**Adjustment of pressure to reach the required minimum direct gap of Mg3GeO4 (Cm)**

For Mg3GeO4 (Cm), the pressure was sought at which the minimum direct gap equalled 2.77 eV to within 0.01 eV. All runs used rev-vdW-DF2 in VASP 6.6.1. No runs could be made outside the settings 0, 3, 6 and 9 GPa.

Run one was done at 6 GPa and gave 2.69 eV. The result fell short of the target, and a single run did not show which way to go. A second run at 3 GPa gave 2.61 eV. A straight line through the last two runs reached the target at about 9.0 GPa. The nearest available setting was 9 GPa, which gave 2.77 eV. This was within the tolerance, and the search ended after three runs.